Looking for the right ionisation energy among sheets that contain magnesium

We are looking for a crystal with an ionisation energy of 5.13 eV, within 0.09 eV, among 8 sheets that contain magnesium. The ionisation energy of each candidate is calculated with rev-vdW-DF2 in VASP 6.6.1, one by one.

The mean nearest-neighbour distance of every candidate is known from previous calculations. Here they are:

```
candidate          form  mean nearest-neighbour distance (Å)
MgSn2O3        2 layers                               2.1122
MgSnO2         3 layers                               2.0643
Mg3ICl5    single layer                               2.5518
MgZnI4     single layer                               2.8794
MgSnP2S6       2 layers                               2.1933
Mg2Al2Se5  single layer                               2.4748
MgIn2Se4   single layer                               2.5958
MgCl2          4 layers                               2.5073
```

Earlier results for sheets that contain magnesium offer a useful guide: those with a larger mean nearest-neighbour distance mostly have a higher ionisation energy as well.

MgZnI4 goes first, and its ionisation energy comes out at 6.40 eV. That is too high, so the next pick has a smaller mean nearest-neighbour distance: MgIn2Se4, at 2.5958 Å. It gives 5.49 eV. Drawing a straight line through the last two points suggests a mean nearest-neighbour distance of roughly 2.4836 Å. The nearest remaining candidate is Mg2Al2Se5 (2.4748 Å), which gives 5.11 eV. This is the crystal we were looking for.